In this example, the thickness of a film with (111) faces is sought at which the mean nearest-neighbour distance of Mg2Ge (antifluorite) reaches 2.713 Å, within 0.001 Å. The question is answered by calculations with PET-MAD-S 1.6+D3(BJ) in UPET. Calculations can be run only at the following settings: 3.7, 7.4, 11.1 and 14.8 Å.

The search is started at 3.7 Å, where 2.702 Å is obtained.

The first run was made at an end of the range, and the value obtained was too low. Only the settings on one side therefore remain, so 11.1 Å is tried next. It gives 2.713 Å.

The required accuracy has been reached, and the search is finished with two runs.